# Si3Ge3N8 (R-3m): setting the transverse strain by adjusting the strain along [0001] under uniaxial stress

The aim was a transverse strain of -0.13 % for Si3Ge3N8 (R-3m), within 0.03 %, by adjusting the strain along [0001] under uniaxial stress. All runs were PET-OMAD-S calculations in UPET 0.3.1. Bear in mind that the only settings available for runs are -2.4, -1.2, +1.2 and +2.4 %.

A first calculation at +2.4 % came out at -0.28 %. Because a crystal that is stretched in one direction usually shrinks across it, a value that is too low tells you which side of the range to search. I therefore went to -1.2 % and got 0.15 %. A straight line through the last two runs reaches the target at about +1.1 %. The nearest available setting is +1.2 %, which gave -0.15 %. That falls within the tolerance, so no further runs were needed.